Calculations with PBE in VASP were run to find the strain along [0001] under uniaxial stress that brought the band gap of Si3Ge3N8 (R3) to 2.68 eV within 0.01 eV. Only the settings -0.75, 0, +0.75 and +1.5 % were available for runs.

Run one was done at 0 % and gave 2.84 eV. This was too high. With only one run, the direction was not yet known, so a second run was made at +0.75 %. It gave 2.77 eV.

A straight line through the last two runs reached the target at about +1.71 %. The nearest available setting was +1.5 %, which gave 2.68 eV. This satisfied the target value, 2.68 eV, within the tolerance. The search was stopped after three runs.

The runs described above are listed below in the order in which they were carried out.

```
strain (%)	band gap (eV)
0	2.84
0.75	2.77
1.5	2.68
```